We search for the biaxial strain in the (001) plane at which the density of Ba2SnO4 (I4/mmm) reaches 6.23 g/cm³ within 0.02 g/cm³, using PET-OMat-S calculations in UPET. The available settings are limited to -1.5, 0, +1.5 and +3 %.

The first run, at 0 %, gives 6.34 g/cm³. We know that stretching a crystal usually lowers its density. As the present value is too high, the search continues with +3 % and obtains 6.10 g/cm³. From a straight line through the two most recent runs, the target lies at roughly +1.4 %. At +1.5 %, the closest available setting, we find 6.22 g/cm³. The result meets the target of 6.23 g/cm³ within the tolerance, so the search stops after three runs.